### Finding the biaxial strain in the (11-20) plane that gives NaS (P6_3/mmc) a chosen volume per atom

This section looks for the biaxial strain in the (11-20) plane that gives NaS (P6_3/mmc) a volume per atom of 22.345 Å³, allowing a tolerance of 0.090 Å³. The calculations were carried out with PET-MAD-S 1.6 in UPET 0.3.1. In practice, runs were possible at the following settings and no others: -3, -1.5, 0, +1.5 and +3 %.

Starting at +3 % gives a value of 22.839 Å³. It is known that stretching a crystal usually gives it more volume. As the result up to this point was too high, this pointed towards +1.5 %, which gave 22.364 Å³. This is within the tolerance, so the search ended here.